We vary the strain along [11-20] under uniaxial stress for TaWTeSe3 (P3m1). The goal is a volume per atom of 21.58 Å³, within 0.01 Å³. The calculations use PBE+D3(BJ) in VASP. Only a fixed set of settings is available. These are -2.4, -1.6, -0.8 and 0 %.

We start at 0 %. The result is 21.68 Å³. The last result was too high. The next step follows from the fact that stretching a crystal usually gives it more volume. We therefore try −1.6 %. The run gives 21.50 Å³. By a straight line through the last two points, the target lies at about −0.89 %. We run at −0.8 %, the nearest setting. This gives 21.58 Å³. The tolerance is met. The search took three runs in total.